For MgZn2CdO4 (P3m1), I searched for the strain along [11-20] under uniaxial stress that gives a transverse strain of 0.35 %, within 0.07 %. The runs used PET-OMAD-S in UPET. I can only run it at -2, -1, +1 and +2 %.

The first run, at −2 %, gives 0.69 %. The current value is too high. The relevant fact here is that a crystal that is stretched in one direction usually shrinks across it. Following it, the next setting is +1 %. That run gives −0.38 %. The linear estimate from the last two runs is about −1.0 %. I used −1 %, the closest setting, and got 0.35 %. This hits the target: −1 % gives 0.35 %.